This page records a search for the biaxial strain in the (100) plane that brings the volume per atom of PdRuGe2 (Pmn2_1) to 15.842 Å³ (tolerance 0.020 Å³), using RPBE in GPAW 26.7.0. Runs are possible at -1.5, -0.75, 0, +0.75 and +1.5 % and at no other settings.

I started at -1.5 %, which gives 15.732 Å³.

The result so far is too low. Since stretching a crystal usually gives it more volume, I moved to -0.75 %, which gives 15.830 Å³. This lies within the tolerance, which ends the search after two runs.